Calculations with PBE, performed in VASP, are used to locate the thickness of a film with (100) faces at which HfW (Cmmm) has a work function of 3.669 eV, within 0.006 eV. Within this study, a crystal can be computed at 6.7, 8.3, 10 and 11.7 Å only.

Starting at 6.7 Å gives a value of 3.596 eV.

With the extreme setting of the first run giving too low a result, every remaining candidate lay on a single side of it. Of these, 10 Å was tried next, and the calculation returned 3.673 eV. That is close enough to the target of 3.669 eV, so the search stops after two runs.